The question: at which biaxial strain in the (100) plane does the volume per atom of Ga3InN4 (Cm) reach 12.82 Å³, within 0.01 Å³? Calculations with CHGNet 0.3.0 in the chgnet package answer it. Runs are available only at -1, -0.5, 0, +0.5 and +1 %.

The search starts at 0 %, which gives 12.70 Å³. At this point the value is too low. A known fact helps here: stretching a crystal usually gives it more volume. It points the search toward +0.5 %. The value for +0.5 % is 12.76 Å³. The last two runs define a straight line. That line hits the target at roughly +1.00 %. The run at +1 %, the nearest setting, gives 12.82 Å³. That result is close enough to the target of 12.82 Å³. The search stops here.